We determine the share of Cs replaced by Rb at which the electronic permittivity of CsO (Immm) reaches 2.925 within 0.030, using PBEsol calculations in VASP. Calculations are available only at the following settings: 0, 25, 50, 75 and 100 %.

The first run, at 100 %, gives 2.772. An extreme setting was tried first. Its result was too low, which leaves only the settings on one side of it. Of these, 75 % is run next and gives 2.916. This meets the target of 2.925 within tolerance, and the search stops.